**A crystal with a chosen density among crystals with the rock-salt structure**

Among 12 crystals with the rock-salt structure, the task is to find one with a density of 3.355 g/cm³, within 0.400 g/cm³. Candidates were run with optB88-vdW in SIESTA, one by one. Below are the candidates with their mean atomic mass, a property known in advance.

```
candidate  mean atomic mass (u)
BaTe                     132.47
KI                        83.00
KS                        35.58
TaC                       96.48
PbO                      111.60
SrO                       51.81
GeTe                     100.11
PbS                      119.63
HfN                       96.25
ZrN                       52.62
YSe                       83.94
SrSe                      83.30
```

Among crystals with the rock-salt structure, a higher mean atomic mass has mostly gone with a higher density in earlier results, and the search uses this.

Starting with SrSe, the calculated density is 4.477 g/cm³. That is too high, so a crystal with a lower mean atomic mass comes next: KI, with a mean atomic mass of 83.00 u. It gives 3.244 g/cm³. That settles it. This crystal is the one looked for, after two runs in total.